## Finding a crystal with a given estimated Vickers hardness among crystals that contain arsenic

A crystal with an estimated Vickers hardness of 4.1 GPa, within 0.1 GPa, was sought among 8 crystals that contain arsenic. The estimated Vickers hardness was calculated for one candidate after another with PBE in the unnamed plane-wave code.

From earlier calculations, the following values of bulk modulus are available for the candidates:

```
candidate      structure  bulk modulus (GPa)
Al5GaAs6            P31m                66.2
Al2In2AsP3          Cmm2                67.3
GaIn3As2P2          Fmm2                56.2
Al2GaIn3As3P3       P31m                61.0
Al4SbAsP2           Amm2                67.9
GaIn4As5           I-4m2                50.2
Al4SbAs2P             Cm                64.5
GaInAs2            P-4m2                53.7
```

The candidates were chosen with the help of earlier results for crystals that contain arsenic, in which a higher bulk modulus mostly goes together with a higher estimated Vickers hardness. The first calculation was done for Al4SbAsP2 and gave an estimated Vickers hardness of 5.9 GPa. The result exceeded the target, and GaIn4As5, whose bulk modulus was 50.2 GPa, was chosen for its lower bulk modulus. It gave 4.1 GPa. The target of 4.1 GPa is met within the tolerance, so this crystal is the one that was sought.